Which of 11 crystals that contain silicon had a Young's modulus of 226.9 GPa, to within 7.0 GPa, was determined by calculating one candidate at a time with PET-OMat-S in UPET.

Earlier calculations had already given the formation energy of every candidate. These values were as follows.

```
candidate           formation energy (eV/atom)
Ti2PtSi2 (P4/mbm)                       −0.900
Si9Sn (I-4)                              0.044
ZrSi2N3 (P-3m1)                         −0.575
CoIrSiGe (Pmm2)                         −0.226
SiGe3Sn2 (P3m1)                          0.080
HfTi7Si8 (Pm)                           −0.767
HfTa2Si6 (C222)                         −0.453
Co2Ni6Si3Ge (P3m1)                      −0.403
CoPtRuSi6 (I4mm)                        −0.407
Ti2Co3PtSi2 (Pm)                        −0.466
MnSi2 (P4/mmm)                          −0.107
```

Earlier results for crystals that contain silicon had shown that those with a higher formation energy mostly had a lower Young's modulus. This guided the choice of candidates.

1. The first candidate was CoPtRuSi6, with a Young's modulus of 109.7 GPa.
2. The value lay below the target. Ti2PtSi2, with a lower formation energy of −0.900 eV/atom, was calculated next and gave 227.8 GPa.

The result matched the target of 226.9 GPa within the tolerance, so this crystal was the one sought.